Crystals that contain nitrogen screened for a given minimum direct gap

We searched 13 crystals that contain nitrogen for one with a minimum direct gap of 2.19 eV, within 0.10 eV, calculating the minimum direct gap of each candidate in turn with WC in FLEUR. The calculations started from crystal structures that had been relaxed with PBEsol.

The table below gives the mean atomic mass of every candidate, which was known beforehand.

```
candidate	structure	mean atomic mass (u)
La2ScAlN4	R3m	50.7
YAl2GaN4	P3m1	33.6
YScGaN3	P3m1	40.9
Sc2GaInN4	P2/m	41.3
YAl2GaN4	P-42m	33.6
AlBN2	P-4m2	16.5
Si3N4	P6_3/m	20.0
GaBPN	P3m1	31.4
Sc3AlN4	R-3m	27.2
YSc3AlN5	Cm	32.1
ScAl2GaN4	P3m1	28.1
Y2ScGaN4	R-3m	43.6
YScAl2N4	R-3m	30.5
```

Previous results for crystals that contain nitrogen pointed to a smaller minimum direct gap in those with a higher mean atomic mass, and this served as the guide for the search. We started with Sc2GaInN4, which gave 1.82 eV. Since the value was too low, the next candidate had a lower mean atomic mass. This was YScGaN3, with a mean atomic mass of 40.9 u, and it gave 1.73 eV. With YScGaN3, the result moved away from the target although the rule of thumb suggested otherwise, so the mean atomic mass was not the only factor at work. The search continued. Since the value was too low, the next candidate had a lower mean atomic mass. This was YAl2GaN4 (P3m1), with a mean atomic mass of 33.6 u, and it gave 2.24 eV. This crystal met the requirement, and no further candidates were checked.